One candidate at a time, PBEsol+D3 calculations in GPAW give the band gap of 11 crystals of three elements, until one reaches 0.454 eV within 0.090 eV.

The candidates and their formation energies, as found in earlier calculations, are these:

\begin{tabular}{lrr}
\hline
candidate & structure & formation energy (eV/atom) \\
\hline
Al2SeS & P-3m1 & -0.78 \\
Ga6AsP5 & P3m1 & -0.36 \\
GaB5P6 & P31m & -0.34 \\
Mg3ZnS4 & P-43m & -1.32 \\
CuSbBr4 & P2/m & -0.64 \\
Al3Sb2As & P3m1 & -0.18 \\
BeBrCl & Ima2 & -1.36 \\
Ga2PBr & R3m & -0.30 \\
Al2CdS4 & spinel & -1.12 \\
SrHF & P4/nmm & -2.28 \\
Al3AsP2 & P3m1 & -0.52 \\
\hline
\end{tabular}

Earlier results for crystals of three elements show that those with a higher formation energy mostly have a smaller band gap. This guides the choice among the candidates. The first candidate is Mg3ZnS4, with a band gap of 2.951 eV. The result is above the target. We turn to GaB5P6, whose formation energy is higher at -0.34 eV/atom, and obtain 0.806 eV. Based on a straight line through the last two values, the target lies at a formation energy of approximately -0.18 eV/atom. The closest candidate not yet calculated is Al3Sb2As, at -0.18 eV/atom, and its result is 0.487 eV. The search ends with Al3Sb2As: its value of 0.487 eV meets the target.